## Which biaxial strain in the (001) plane gives the target maximum zone-centre phonon frequency without LO shift in InP (zinc blende)

At which biaxial strain in the (001) plane does the maximum zone-centre phonon frequency without LO shift of InP (zinc blende) reach 282.46 cm⁻¹, to within 0.30 cm⁻¹? Calculations with PBE in VASP answer this. The available settings are -1, -0.5, 0, +0.5 and +1 %, and no others.

Starting at +0.5 %, the value comes out at 281.82 cm⁻¹. This falls short, but a single run gives no direction. A second run, at +1 %, gives 280.24 cm⁻¹. That moved away from the target, so the search turns back to -0.5 %. It gives 285.87 cm⁻¹. With the target between the results at -0.5 % and +0.5 %, the run at 0 % comes next and gives 283.20 cm⁻¹. No setting meets the tolerance. The target of 282.46 cm⁻¹ lies between the results for 0 % and +0.5 %, which are neighbouring settings, but neither is close enough. The nearer is +0.5 %, at 281.82 cm⁻¹. A straight line between the two results reaches 282.46 cm⁻¹ at about +0.27 %.